Finding a crystal of chosen shear modulus among crystals that contain carbon

Target: a shear modulus of 97.1 GPa, within 4.0 GPa, among 10 crystals that contain carbon. Each candidate is calculated in turn using PET-MAD-S 1.6 in UPET 0.3.1. Earlier calculations supply the formation energy for the candidates, tabulated here.

| candidate | structure | formation energy (eV/atom) |
|---|---|---|
| TaSi5Ge4C2 | Pm | 0.263 |
| Nb3W3C5 | Cm | -0.309 |
| Nb6CN5 | P2/m | -1.088 |
| Si7Ge3Sn3C | Cm | 0.196 |
| ZrHfMo2C4 | C2/m | -0.545 |
| VMoC | I-4m2 | -0.284 |
| TiNb2CN2 | Imm2 | -1.261 |
| TiAlMo2C2 | P6_3/mmc | -0.523 |
| Zr3Hf3CN5 | Cm | -1.792 |
| Ti2ZnCdSe2C2 | Pmm2 | -0.301 |

Earlier results suggest that, within crystals that contain carbon, the shear modulus is mostly lower where the formation energy is higher. This informs the next choice.

First comes Ti2ZnCdSe2C2. Its shear modulus is 24.5 GPa. Below target. Next is TiNb2CN2, whose formation energy is lower, at -1.261 eV/atom. It returns 137.2 GPa. A straight line through the last two results puts the target at a formation energy of about -0.919 eV/atom. Of those left, Nb6CN5 comes nearest (-1.088 eV/atom) and gives 95.5 GPa. The result is close enough to the target, and the search among crystals stops here.